Which strain along [010] under uniaxial stress yields the wanted transverse strain in Fe2CoNi (P2/m)

At what strain along [010] under uniaxial stress does the transverse strain of Fe2CoNi (P2/m) reach -0.389 %, within 0.080 %? Calculations with EAM in LAMMPS answer this. Calculations can be done for -2, -1, +1 and +2 % and for no other setting.

The first run, at -1 %, gives 0.393 %. Current value: too high. Because a crystal that is stretched in one direction usually shrinks across it, we move to +2 %. Result: -0.796 %. Assuming a straight line through the last two runs, the target falls at about +1.0 %. The nearest setting, +1 %, gives -0.400 %. The target is -0.389 %, and this result lies within the tolerance. We stop here.